We want the strain along [001] under uniaxial stress at which the Fermi velocity of Zn2PbBi (Pm) comes to 9.371 ×10⁵ m/s, give or take 0.005 ×10⁵ m/s, and we are finding it with PW91 in FLEUR. All geometries come from an earlier relaxation with PBE. We can carry out the calculations at -1.6, -0.8, 0, +0.8 and +1.6 %, and at no other settings.

At +0.8 %, the starting point, the result is 9.351 ×10⁵ m/s. This falls short of the target, and a single run gives no direction, so we added a run at +1.6 %. The result is 9.334 ×10⁵ m/s.

The linear estimate from the two most recent runs is about −0.14 %, so we went to the nearest available setting, 0 %. That gives 9.374 ×10⁵ m/s. We are now within the tolerance of the target, so no further runs are needed. In total the search took three runs.

For reference, the full set of runs follows in the order they were carried out.

<table>
<tr><th>strain (%)</th><th>mean Fermi velocity (×10⁵ m/s)</th></tr>
<tr><td>0.8</td><td>9.351</td></tr>
<tr><td>1.6</td><td>9.334</td></tr>
<tr><td>0</td><td>9.374</td></tr>
</table>